The aim is to find the strain along [001] under uniaxial stress that brings the mean nearest-neighbour distance of Ni5Pd3Si8 (Cm) to 2.299 Å, within a tolerance of 0.001 Å. The calculations are carried out with LDA in SIESTA. No settings other than -1.5, 0, +1.5 and +3 % could be computed in this series.

A first calculation was made at 0 %. It gave 2.293 Å. It is known that stretching a crystal usually moves its atoms apart. As the present value is too low, the search moved to +3 %, which gave 2.299 Å. The target is thus met within the tolerance, and the search concludes.